At what biaxial strain in the (001) plane is the volume per atom of Al2InAsP2 (I-4m2) 23.4 Å³, to within 0.1 Å³? We find out with PBEsol+D3 calculations in SIESTA. Runs are possible only at -3, -1.5, 0, +1.5 and +3 %.

A run at 0 % opens the search with 22.8 Å³. With the value too low, the search turns to +1.5 %, because stretching a crystal usually gives it more volume. The run gives 23.1 Å³. A straight line through the last two results puts the target at roughly +3.0 %. At +3 %, the nearest setting available, the value is 23.4 Å³. The value falls within the tolerance. No further run is needed.